Crystals that contain tantalum: selection by formation energy

A search was made among 9 crystals that contain tantalum for a formation energy of −0.586 eV/atom, within 0.100 eV/atom, with each candidate calculated in turn using PBE in CP2K 2026.2. Previously calculated values of the mean nearest-neighbour distance for the candidates were as follows.

```
candidate,structure,mean nearest-neighbour distance (Å)
Ba2TaFeO6,P4/mmm,2.160
TaInO4,P-4m2,2.034
Ba2TaBiO6,P4/mmm,2.273
LiTa2CuO6,R3,1.962
RbLiTa2O6,Pmm2,2.021
TaWSe8,P422,2.647
TiTaW2,P4mm,2.755
TaP,I4_1md,2.530
Ta3Si5,Pmmm,2.563
```

Earlier results for crystals that contain tantalum showed that those with a larger mean nearest-neighbour distance mostly had a higher formation energy, and this guided the choice of candidates.

For TiTaW2, the first candidate, the calculated formation energy was −0.002 eV/atom. Being too high, the result led to the choice of Ta3Si5, a crystal with a smaller mean nearest-neighbour distance of 2.563 Å, which yielded −0.217 eV/atom. A straight line through the last two results put the target at a mean nearest-neighbour distance of about 2.233 Å. Of the candidates left, Ba2TaBiO6 came nearest, at 2.273 Å, and it gave −2.398 eV/atom. A linear estimate based on the last two results gave a mean nearest-neighbour distance of about 2.514 Å. The candidate TaP, with 2.530 Å, was closest and resulted in −0.976 eV/atom. The search, which comprised four runs in total, did not produce the wanted crystal. Its guiding rule and the results obtained up to that point required a mean nearest-neighbour distance from 2.530 Å to 2.563 Å, and no remaining candidate met this condition. The nearest result, −0.217 eV/atom, belonged to Ta3Si5.